### CsKHCl (P4mm) and its birefringence: a scan of strain along [001] under uniaxial stress

The aim is to find the strain along [001] under uniaxial stress at which the birefringence of CsKHCl (P4mm) reaches -0.0341, to within 0.0007. This is determined from calculations with PBEsol in VASP. The settings open to calculation are limited to -1.2, 0, +1.2 and +2.4 %.

The initial calculation, at 0 %, returns -0.0396.

The value is below the target. One run alone does not indicate the direction, so a second is made at −1.2 %, giving -0.0345.

The result is within the tolerance, and no further runs are needed.